Tuning the minimum direct gap of InAgS2 (R-3m) by pressure

Which pressure gives InAgS2 (R-3m) a minimum direct gap of 0.92 eV, within 0.02 eV? Runs with HSE06 in VASP are used to find it. Runs are available only at 0, 4, 8 and 16 GPa.

Run one is at 0 GPa and gives 1.04 eV. The starting setting was the most extreme one available. Its value exceeded the target. Settings on the far side do not exist, so the search moved the other way. With 4 GPa, the value is 0.92 eV. This is within the tolerance of the target, so the search stops.